The aim here is to find the biaxial strain in the (110) plane for which RbAlO2 (Fd-3m) has a density of 3.75 g/cm³, to within 0.01 g/cm³. Calculations were carried out with UPET 0.3.1 at the PET-OMAD-S level. Runs are available at -1.5, 0, +1.5 and +3 % and at no other settings.

Starting at +3 %, we obtain 3.53 g/cm³. The value obtained so far is too low. Since stretching a crystal usually lowers its density, the next run was made at 0 %, which gives 3.68 g/cm³. The last two values, joined by a straight line, point to about −1.4 %. Since −1.5 % is the closest available setting, it was used next and gives 3.75 g/cm³. As this falls within the tolerance, the search stops, having taken three runs in total.